This section shows how to search a set of 13 crystals that contain aluminium for an effective electron mass of 0.12 mₑ, within 0.02 mₑ. The effective electron mass of each candidate is calculated in turn with PBEsol in Quantum ESPRESSO 7.5. The following table gives the minimum direct gap for every candidate. These values were obtained in earlier calculations.

\begin{tabular}{lrr}
\hline
candidate & structure & minimum direct gap (eV) \\
\hline
InAlSb2 & F-43m & 0.476 \\
Al3Ga2In2Sb7 & I-4m2 & 0.385 \\
AlGaCu2O4 & P2/m & 1.459 \\
AlIn2N3 & Imm2 & 0.511 \\
Al2GaInO6 & P-3m1 & 2.805 \\
Al3Sb2P & I-4m2 & 0.794 \\
La3Al3N2O6 & Cm & 2.493 \\
Li2AlGaO4 & P-3m1 & 3.253 \\
ScAlIn2N4 & P3m1 & 0.976 \\
Y2Sc2AlN5 & Cm & 0.831 \\
Al3AsP2 & P3m1 & 2.325 \\
Al4GaIn3O12 & R3 & 2.726 \\
LaScAl2O6 & R32 & 3.859 \\
\hline
\end{tabular}

To choose among the candidates, we can draw on earlier results for crystals that contain aluminium. In these, crystals with a larger minimum direct gap mostly have a larger effective electron mass. To begin with, we calculate Al3Sb2P and find an effective electron mass of 0.18 mₑ. We are above the target, so we look for a smaller minimum direct gap. The choice falls on InAlSb2, with 0.476 eV, which gives 0.04 mₑ. If we draw a straight line through the last two results, we expect the target near a minimum direct gap of 0.658 eV. The closest remaining crystal is AlIn2N3 (0.511 eV), which yields 0.09 mₑ. After three runs, the search can be brought to a close. The results so far, read together with the guiding rule, place the minimum direct gap of the wanted crystal between 0.511 eV and 0.794 eV. None of the candidates not yet tried lies in this interval. The nearest value obtained was that of AlIn2N3, at 0.09 mₑ.